Which of 11 crystals that contain lead has a formation energy of -2.1133 eV/atom, within 0.0800 eV/atom? The formation energy is calculated for one candidate at a time with r2SCAN in VASP.

The candidates and their mean atomic mass, which is already known, are given below.

```json
[
  {"candidate": "TiSnPb2O6 (Fm-3m)", "mean atomic mass (u)": 67.70},
  {"candidate": "PbO2 (rutile)", "mean atomic mass (u)": 79.73},
  {"candidate": "In5Pb3 (C222)", "mean atomic mass (u)": 149.46},
  {"candidate": "La2Zn6Si3Pb (P-6m2)", "mean atomic mass (u)": 80.13},
  {"candidate": "Pb2SeS3 (Fmm2)", "mean atomic mass (u)": 98.26},
  {"candidate": "Pb6SeS5 (C2/m)", "mean atomic mass (u)": 123.54},
  {"candidate": "Mo2Pb3O7 (I4/mmm)", "mean atomic mass (u)": 77.12},
  {"candidate": "ZrTiFe2Pb2Bi2O12 (C2)", "mean atomic mass (u)": 63.76},
  {"candidate": "ZnHg2PbSe4 (R3m)", "mean atomic mass (u)": 123.71},
  {"candidate": "Pb2TeSe (R-3m)", "mean atomic mass (u)": 155.24},
  {"candidate": "Pb4Te2SeS (Pmmm)", "mean atomic mass (u)": 149.38}
]
```

Earlier results for crystals that contain lead show that those with a higher mean atomic mass mostly also have a higher formation energy. This relation guides the choice of the next candidate. The first result, for Pb6SeS5, is -0.6742 eV/atom. Since the value exceeds the target, the next candidate has a lower mean atomic mass. This is ZrTiFe2Pb2Bi2O12 (63.76 u), which yields -2.0476 eV/atom. With this result inside the tolerance, the crystal is identified and the search stops.